This record addresses the following question: which of 13 gold-doped crystals that contain selenium has a substitution energy of 1.998 eV, within 0.060 eV? The substitution energy is calculated for one candidate at a time with PBEsol in VASP. The table below lists, for each candidate, the change in volume per atom obtained in earlier calculations.

| candidate | crystal structure | defect | change in volume (%) |
|---|---|---|---|
| MgSe | zinc blende | Au-doped, cell of 54 atoms | -0.09 |
| MgPbSeS | R3m | Au-doped, cell of 28 atoms | 0.37 |
| In2HgSe4 | I-4 | Au-doped, cell of 35 atoms | -1.28 |
| Cd4TeSeS2 | P3m1 | Au-doped, cell of 32 atoms | -1.08 |
| CdHgSeS | R3m | Au-doped, cell of 28 atoms | -0.94 |
| Zn2CdSeS2 | P3m1 | Au-doped, cell of 24 atoms | 0.74 |
| Al2CdSe4 | I-4 | Au-doped, cell of 35 atoms | -0.59 |
| PdSe2 | Pa-3 | Au-doped, cell of 24 atoms | 1.70 |
| Zn5SeS4 | Cm | Au-doped, cell of 30 atoms | 0.56 |
| Cd3HgSe4 | P3m1 | Au-doped, cell of 32 atoms | -0.86 |
| HgCdSe2 | P3m1 | Au-doped, cell of 36 atoms | -0.76 |
| Mg2HgTe2Se | I-4m2 | Au-doped, cell of 30 atoms | -0.95 |
| Zn2Cd4Se5S | P3m1 | Au-doped, cell of 36 atoms | 0.39 |

Earlier results for gold-doped crystals that contain selenium show that those with a larger change in volume per atom mostly have a higher substitution energy. This guides the choice of the next candidate.

1. The first candidate is Au-doped HgCdSe2, with a substitution energy of 1.871 eV.
2. Too low, so the search moves to a larger change in volume per atom. Au-doped MgSe, with -0.09 %, gives 3.676 eV.
3. The straight line through the two most recent results reaches the target at a change in volume per atom of about -0.71 %. Au-doped Al2CdSe4, whose change in volume per atom of -0.59 % is nearest, yields 2.018 eV.

This crystal is the one that was sought, and the search ends here.